The search covers 10 zinc-doped crystals. Sought: a substitution energy of 2.398 eV within 0.200 eV, calculated with PBEsol in VASP, one candidate per run.

Known distance to the site's neighbours per candidate, taken from previous calculations:

```
candidate   crystal structure                      defect  mean distance to neighbours (Å)
CaLaAlO4                 I4mm  Zn-doped, cell of 35 atoms                             1.95
PdPtSi                   C2/m  Zn-doped, cell of 24 atoms                             2.68
Ta3Al5                 P4/mmm  Zn-doped, cell of 32 atoms                             2.83
SrAl4                  I4/mmm  Zn-doped, cell of 25 atoms                             2.61
AlN               zinc blende  Zn-doped, cell of 54 atoms                             2.00
Al3GaIn2N6                 Cm  Zn-doped, cell of 36 atoms                             2.03
Co4Si3Ge                   R3  Zn-doped, cell of 32 atoms                             2.59
Li2O             antifluorite  Zn-doped, cell of 24 atoms                             2.13
ScAl2GaO6                  R3  Zn-doped, cell of 40 atoms                             2.09
Al2In3AsP4                 Cm  Zn-doped, cell of 30 atoms                             2.39
```

Guide for the search: in zinc-doped crystals, earlier results pair a larger distance to the site's neighbours mostly with a lower substitution energy. Starting with Zn-doped Ta3Al5, the substitution energy comes out as 0.044 eV. A smaller distance to the site's neighbours should raise the result. Candidate Zn-doped Co4Si3Ge (2.59 Å) gives 2.417 eV. The target was 2.398 eV, and this crystal meets it. Search stopped after two runs.